**Thickness of a film with (001) faces required for a target electron affinity in LaYO3 (C2/m)**

Calculations with LDA in the unnamed plane-wave code are used to find the thickness of a film with (001) faces at which LaYO3 (C2/m) has an electron affinity of 1.79 eV, within 0.01 eV. Calculations can be carried out at 5.7, 11.4, 17.2 and 22.9 Å and at no other settings.

The initial calculation is performed at 22.9 Å and yields 1.74 eV. The first run was made at one end of the available settings, and its value was too low. Only settings on one side remain, so 17.2 Å was run next. It gave 1.75 eV. The last step went the right way but not far enough, so 11.4 Å, further on, is run next. It gives 1.78 eV. With this, 1.79 eV is reached within the tolerance, and no further setting is tried.

All runs are reported below in the sequence in which they were performed.

<table>
<tr><th>thickness (Å)</th><th>electron affinity (eV)</th></tr>
<tr><td>22.9</td><td>1.74</td></tr>
<tr><td>17.2</td><td>1.75</td></tr>
<tr><td>11.4</td><td>1.78</td></tr>
</table>